For ScGeSb3S7 (P3m1), we search for the strain along [0001] under uniaxial stress that brings the band gap to 0.569 eV, within 0.008 eV. Each run uses rVV10 in VASP 6.6.1. The available runs use -3, -2, -1 and 0 %, and nothing lies in between.

At 0 %, the first calculation yields 0.681 eV. The search starts at the end of the available range, but the value there is too high. As a result, every remaining candidate lies on one side, and -1 % comes next. It yields 0.627 eV.

Drawing a straight line through the last two results, we expect the target at about -2.1 %. The closest setting we can use is -2 %, which yields 0.571 eV. That is close enough to the target of 0.569 eV, and the search ends here.